I have 14 crystals that contain rhenium to choose from and want one with an elastic constant C33 of 263.2 GPa, within 20.0 GPa. The elastic constant C33 is calculated with SevenNet-l3i5 in SevenNet, candidate by candidate. The table shows the formation energy of the candidates, taken from earlier calculations.

```
candidate   structure  formation energy (eV/atom)
PdIrRe6         P-6m2                     −0.1463
AlCoNiRe         P4mm                     −0.1809
Re2W3            R-3m                      0.0393
K2ReCl2F4      P4/mmm                     −1.6971
AgReO4         I4_1/a                     −1.2457
Hf2VRe3      P6_3/mmc                     −0.4215
Fe2Re        P6_3/mmc                     −0.1002
ReMoP2          P-3m1                     −0.4208
NaCuRe2O8         I-4                     −1.4702
AgRe4          I4/mmm                      0.2451
Al2Re       CdI2 type                     −0.2923
NaReO4         I4_1/a                     −1.8076
LiDy4Cd2Re       R-3m                     −0.0822
ZnAlRe2        P4/mmm                      0.1346
```

Among crystals that contain rhenium, a higher formation energy mostly goes with a higher elastic constant C33, as earlier results show. This tells me which candidate to try.

I begin the search with PdIrRe6 and obtain an elastic constant C33 of 584.1 GPa. Since the value is too high, I choose a crystal with a lower formation energy, namely AgReO4 at −1.2457 eV/atom. Its result is 50.3 GPa. That is too low, so I turn to a crystal with a higher formation energy: Hf2VRe3, whose formation energy is −0.4215 eV/atom. It gives 258.3 GPa. This candidate is the one I wanted, found after three runs.